**Thickness of a film with (10-10) faces and the electron affinity of Li3P (P6_3/mmc)**

This section records a search for the thickness of a film with (10-10) faces at which the electron affinity of Li3P (P6_3/mmc) equals 3.59 eV to within 0.05 eV. All runs used PBEsol in ABINIT 10.8.3. The answer has to come from runs at 3.6, 7.3, 10.9 and 14.6 Å, as I cannot run at any other setting.

I started at 7.3 Å, which gives 3.28 eV. Too low, but from one run alone I could not tell which way to move. A second run at 3.6 Å gives 2.21 eV. Wrong direction. On the other side, at 10.9 Å, the result is 3.44 eV. Since the step went the right way but stopped short, I continued to 14.6 Å, which gives 3.57 eV. That result lies close enough to the target of 3.59 eV, and the search stops after four runs.